# Finding the share of Mn replaced by Ti that gives Ca2Mn3O8 (C2/m) a chosen lattice parameter a

The lattice parameter a of Ca2Mn3O8 (C2/m) is to be brought to 11.0524 Å, within 0.0090 Å, by choosing the share of Mn replaced by Ti. PBEsol calculations in the unnamed plane-wave code are used. Calculations are available only at 0, 33.3, 66.7 and 100 %.

The first run is made at 100 %. The result is 11.0708 Å.

A result that is too high at an extreme setting leaves settings on one side only. The search therefore continued with 66.7 %. This run gave 11.0261 Å.

Between the neighbouring settings 66.7 % and 100 %, the result crosses the target of 11.0524 Å. Both results remain outside the tolerance. Of the two, 100 % comes closest, with 11.0708 Å. By a straight line, the target would be reached at about 86 %.